**Matching a target band gap within a set of crystals that contain sodium**

We want to find which of 15 crystals that contain sodium has a band gap of 1.58 eV, within 0.20 eV. We calculate the band gap for one candidate at a time with PBEsol in VASP.

The table below lists the formation energy for each candidate, taken from earlier calculations.

```
candidate              formation energy (eV/atom)
BaNaZrBiO6 (F-43m)                         -2.293
NaLi3Nb4O12 (R3)                           -2.648
NaLiSc2Hf4O12 (Pm)                         -3.357
NaInFe4O8 (F-43m)                          -1.257
Na3InSe2 (Pmmm)                            -0.575
Na4LiF5 (R-3m)                             -2.743
NaCu3O2 (R-3m)                             -0.644
NaC (I4_1/acd)                              0.292
Na4SeS (P4/mmm)                            -1.049
KNaAgI3 (Pmm2)                             -1.076
Na3BiSe4 (Cmmm)                            -0.600
NaAlGe (half-Heusler)                      -0.031
NaLiCu2O2 (Immm)                           -1.068
Na4Cr4As3P (Pmm2)                          -0.223
CsNaSe (P4/nmm)                            -0.800
```

The choice follows a trend from earlier results. In crystals that contain sodium, the band gap is mostly smaller when the formation energy is higher. The search opens with Na4LiF5, which gives 6.41 eV. With the result above the target, we turn to a higher formation energy. The candidate NaAlGe has a formation energy of -0.031 eV/atom and gives 0.24 eV. We fit a straight line to the last two results and obtain a formation energy of about -0.620 eV/atom for the target. The closest remaining candidate, Na3BiSe4 with -0.600 eV/atom, gives 0.00 eV. The result for Na3BiSe4 moves away from the target, against the rule of thumb, so the formation energy is not all that counts. We continue the search. Because the result is too low, we move to a lower formation energy and choose NaInFe4O8 (-1.257 eV/atom). Its result is 0.00 eV. Since the last value is too low, the next candidate is BaNaZrBiO6, with a lower formation energy of -2.293 eV/atom. We obtain 1.43 eV. The search stops here, after five runs, because this crystal meets the target closely enough.